Screening crystals with the zinc-blende structure for a target lattice parameter a

Which of 12 crystals with the zinc-blende structure has a lattice parameter a of 5.70 Å, to within 0.08 Å? To answer this, the lattice parameter a is calculated candidate by candidate with MS2, using GPAW.

The following table lists the mean atomic mass of each candidate, which is already known.

```
candidate  mean atomic mass (u)
InP                       72.90
CuBr                      71.72
InBi                     161.90
InN                       64.41
AlP                       28.98
InAs                      94.87
InSb                     118.29
BeSe                      43.99
HgTe                     164.09
AgSe                      93.42
AlN                       20.49
ZnO                       40.69
```

For crystals with the zinc-blende structure, earlier results indicate that a higher mean atomic mass mostly comes with a larger lattice parameter a, so the next candidate is picked accordingly.

The calculation for ZnO, the first candidate, yields 4.56 Å. This is too low, so the next candidate should have a higher mean atomic mass. We choose InSb, whose mean atomic mass is 118.29 u, and obtain 6.50 Å. From the last two results on a straight line, the target lies at about 86.29 u in mean atomic mass. The run on AgSe (93.42 u) gives 5.87 Å. To bring the value down toward the target, a crystal with a lower mean atomic mass is chosen next: InP, at 72.90 u, which gives 5.90 Å. The calculation for InP does not follow the rule of thumb and leaves the value further from the target. The mean atomic mass is therefore not the sole factor, and the search continues. Since the result lies above the target, we turn to a crystal with a lower mean atomic mass, namely InN at 64.41 u. It gives 4.99 Å. To raise the value toward the target, a crystal with a higher mean atomic mass is chosen next: CuBr, at 71.72 u, which gives 5.66 Å. That agrees with the target of 5.70 Å closely enough, so this is the crystal in question, and the search stops.